Selecting from crystals that contain antimony by effective electron mass

The task is to find which of 11 crystals that contain antimony has an effective electron mass of 0.667 mₑ, within 0.020 mₑ. The effective electron mass is calculated for one candidate at a time, with PBE in the unnamed code. Earlier calculations provide the band gap for each of the candidates, which we collect in the table below.

```
candidate           band gap (eV)
Al2InSbP2 (P3m1)              0.4
NbSb2AsO10 (Amm2)             1.3
BaNbSbO6 (P312)               2.4
Al12Sb2As9P (Pm)              1.2
GaPb2SbO6 (P4/mmm)            0.5
KSbO3 (R-3)                   2.7
Sr2TaSbO6 (I4/m)              1.9
LiNbSbHO6 (R3)                2.5
ScSbTeS2 (Imm2)               0.6
Al2Ga3SbAs4 (Imm2)            0.4
Al5Sb2As3 (R3m)               0.5
```

Earlier results for crystals that contain antimony show that those with a larger band gap mostly have a larger effective electron mass, and we use this to guide the choice of the next candidate.

The search starts with Al2InSbP2, for which the result is 0.102 mₑ.

That is too low, so the next candidate should have a larger band gap: BaNbSbO6, with 2.4 eV, which gives 0.658 mₑ.

The search is thus finished after two runs, since this crystal is the one we set out to find.